**Exercise: finding a target density among crystals that contain strontium**

The task is to find, among 13 crystals that contain strontium, one with a density of 4.40 g/cm³ within 0.20 g/cm³. Candidates are calculated one after another using PET-OMat-S in UPET 0.3.1.

Each candidate is listed below together with its mean atomic mass, which is known in advance.

```
candidate     structure  mean atomic mass (u)
SrAl3Ga            Cmme                  47.7
SrZn3Ga            I4mm                  70.7
SrAl3Ga            Cmmm                  47.7
SrMoO4           I4_1/a                  41.3
SrRuO3           I4/mcm                  47.3
Sr3Rh2S7         I4/mmm                  57.8
SrAl2       cubic Laves                  47.2
BaSrPt2AsP        P-3m1                 120.2
SrZrNi10         P6/mmm                  63.8
SrHf5              P2/m                 163.3
SrMnFeSbO6           R3                  41.6
SrAg2SnS4          C2/m                  68.8
SrAl3Ga            F222                  47.7
```

Among crystals that contain strontium, a higher mean atomic mass has mostly gone with a higher density in earlier results. This helps us decide which candidate to try.

We start with SrAg2SnS4. Its density is calculated to be 5.10 g/cm³. To bring the value down, we pick a crystal with a lower mean atomic mass: Sr3Rh2S7, at 57.8 u. This gives 4.40 g/cm³. That is within the tolerance, so the search ends here after two runs.